## Which of the films with (110) faces has the wanted electron affinity?

We look for a crystal with an electron affinity of 4.20 eV, within 0.10 eV. There are 10 films with (110) faces to choose from. Each candidate is calculated on its own, with PBEsol+D3(BJ) in GPAW. Before these calculations, the structures were relaxed with a different method, PBE. Here is the band gap for each candidate, taken from earlier calculations.

| candidate | crystal structure | film | band gap (eV) |
|---|---|---|---|
| CdTe(110) | – | 12 Å, Te at the surface | 1.2 |
| GaAgSe2(110) | I-42d | 6.4 Å | 1.6 |
| BaCaCl4(110) | – | 10 Å, Ca at the surface | 4.3 |
| Cd5Te3S2(110) | – | 12 Å, S at the surface | 0.8 |
| BaSrCl4(110) | – | 10 Å, Sr at the surface | 4.5 |
| Hg3TeSe2(110) | – | 7 Å, Se at the surface | 0.5 |
| BaPbCl4(110) | – | 10 Å, Pb at the surface | 3.5 |
| ZnO(110) | zinc blende | 9.8 Å | 1.1 |
| Cd5Te3Se2(110) | – | 12 Å, Se at the surface | 1.0 |
| GaP(110) | zinc blende | 9.7 Å | 1.0 |

Which candidate comes next? For films with (110) faces, earlier results help. A larger band gap there mostly means a smaller electron affinity.

The search begins with BaPbCl4(110), which gives 3.36 eV.

The result is too low, so we go to a smaller band gap. The next candidate is GaAgSe2(110) (band gap 1.6 eV). We get 4.21 eV.

This value is close enough to 4.20 eV. We have found our crystal.